Matching a wanted shear modulus within a set of crystals of space group P3m1 that contain nitrogen

We look for a shear modulus of 28 GPa, within 6 GPa, among 13 crystals of space group P3m1 that contain nitrogen. Each candidate is calculated separately. The method is PET-OMat-S, the program UPET.

For each candidate, earlier calculations provide the formation energy. The following table collects them.

| candidate | formation energy (eV/atom) |
|---|---|
| AlGa2AsN2 | -0.2861 |
| ZrHf4NbN6 | -1.6799 |
| HfMoCN | -0.6908 |
| ZrTiRuN3 | -1.0053 |
| Ta3NbC2N2 | -0.3967 |
| NbVN2 | -0.8097 |
| InB2N3 | -0.0974 |
| Hf8Al2C3N3 | -1.1938 |
| Co2IN | 0.3515 |
| HfTaCrN3 | -1.0703 |
| ZrW3N4 | -0.3272 |
| Ta2NbCN2 | -0.9200 |
| ZrTiVN3 | -1.4854 |

Earlier results hold a useful hint for crystals of space group P3m1 that contain nitrogen. Those with a higher formation energy tend to have a lower shear modulus. So the formation energy guides the search. We start with HfTaCrN3. The result is 121 GPa. This is too high. So we pick a crystal with a higher formation energy: InB2N3, with -0.0974 eV/atom. It gives 98 GPa. Too high. We need a higher formation energy, so we take Co2IN (0.3515 eV/atom). It gives 25 GPa. We have found a match. Co2IN gives 25 GPa.